For AlCuO2 (R-3m), the strain along [0001] under uniaxial stress giving a uniaxial stress of 8.527 GPa, within 1.000 GPa, is located through HSE06 calculations in VASP. Calculations can be set up at -2, -1, +1 and +2 % and at no other settings.

Starting at -1 % gives -5.631 GPa. The current value is too low, and more stretching needs more tensile stress. The search therefore moves to +1 %. The result there is 5.433 GPa. From a straight line through the last two points, the target lies near +1.6 %. At +2 %, the nearest setting, the result is 10.583 GPa. Look at +1 % and +2 %. No other setting lies between them. The target of 8.527 GPa falls between their results. But both results miss the tolerance. So the search ends with +2 % as the closest, at 10.583 GPa. Drawing a straight line between the two results gives about +1.6 %.